# Finding a wanted Young's modulus among crystals of two elements

Which of 9 crystals of two elements has a Young's modulus of 37.3 GPa, to within 3.0 GPa? We calculate the Young's modulus one candidate at a time with PET-MAD-S 1.6 in UPET 0.3.1. The table below lists the volume per atom of each candidate, taken from earlier calculations.

```
candidate	structure	volume per atom (Å³)
Al5Cu	P-3m1	15.170
InCu3	Cu3Au type	13.837
Li2Ag	P6/mmm	15.919
Cu3Ag	Cu3Au type	12.981
LiSb	P4/mmm	21.614
InP	zinc blende	25.722
KB6	Pm-3m	10.679
AuPt	R-3m	16.319
SnF2	fluorite	16.331
```

Earlier results for crystals of two elements show that those with a larger volume per atom mostly have a lower Young's modulus. This guides the choice of candidates. First we calculate KB6 and obtain 214.2 GPa. Too high, so we pick a larger volume per atom. For LiSb, with 21.614 Å³, we get 39.5 GPa. The search ends here, since this crystal is the one sought.